Screening crystals that contain aluminium by shear modulus

Here is the search for a shear modulus of 25.46 GPa, within 3.00 GPa, among 8 crystals that contain aluminium. The shear modulus was calculated for one candidate at a time, with SevenNet-0 in SevenNet. Earlier calculations already give us the formation energy for every candidate, listed here:

\begin{tabular}{lrr}
\hline
candidate & structure & formation energy (eV/atom) \\
\hline
MgAl2O4 & Imma & -2.969 \\
Al2CoCu & Pmc2\_1 & -0.397 \\
Al2NiRh & P4/mmm & -0.878 \\
AlInAsP & P3m1 & -0.370 \\
LaAlO3 & Imma & -3.344 \\
Ba2TaAlO6 & P4/mmm & -2.986 \\
K2Al2TeSO2 & Pmm2 & -1.520 \\
Al2Ga5Sb4As3 & R3m & -0.242 \\
\hline
\end{tabular}

Among crystals that contain aluminium, a higher formation energy usually goes with a lower shear modulus, at least in earlier results. That steered which candidates I picked.

For Al2NiRh, the first candidate, the shear modulus came out as 34.47 GPa. Being above the target, this pointed towards a higher formation energy, so I took Al2CoCu next, with a formation energy of −0.397 eV/atom, and got 37.79 GPa. So Al2CoCu broke the rule of thumb by moving away from the target, and the formation energy isn't all that matters. The search carries on from here. Since the result is above the target, I picked Al2Ga5Sb4As3, whose formation energy is higher, at −0.242 eV/atom. It came out at 19.32 GPa. With the result too low, I turned to AlInAsP, which has a lower formation energy (−0.370 eV/atom), and obtained 26.40 GPa. This crystal fits the target, so no further candidates needed checking.